Calculations with PBE in Quantum ESPRESSO are used to identify the strain along [111] under uniaxial stress that brings the maximum zone-centre phonon frequency without LO shift of AlN (zinc blende) to 640 cm⁻¹, within 1 cm⁻¹. Calculations can be performed only at the following settings: -0.75, 0, +0.75 and +1.5 %.

The first run, at -0.75 %, gives 652 cm⁻¹.

The search began at the edge of the range of settings, where the computed value proved too high. All remaining candidates lie on a single side, and among them +0.75 % is examined next, with a result of 640 cm⁻¹. This agrees with the target within the tolerance, so no further calculation is required.